The question considered here is which strain along [110] under uniaxial stress gives InAs (zinc blende) a volume per atom of 26.92 Å³, to within 0.01 Å³. It is answered with r2SCAN50 calculations carried out in VASP 6.6.1. The set of settings at which calculations were possible is limited to -2.25, -1.5, -0.75 and 0 %.

The first calculation, at -0.75 %, gives 27.12 Å³. The value obtained so far is too high. Since stretching a crystal usually gives it more volume, the next run uses -2.25 %, which gives 26.91 Å³. The result at -2.25 %, 26.91 Å³, satisfies the target, so -2.25 % is taken as the answer.